The objective was a maximum atomic spin moment of 2.615 μB (tolerance 0.007 μB) for Mn2FeCo (F-43m), adjusted through the biaxial strain in the (111) plane. Runs were done in the unnamed plane-wave code with PBE. Runs were possible only at -2, -1, 0, +1 and +2 %.

At 0 %, the initial run yielded 2.583 μB.
This was too low. With only one run, the direction was not yet known, so a second run was made at +2 %. It gave 2.650 μB.
A linear estimate from the last two results put the target at about +1.0 %. The run was made at +1 %, the closest setting, and gave 2.615 μB.
That value lay within the tolerance, and the search was closed.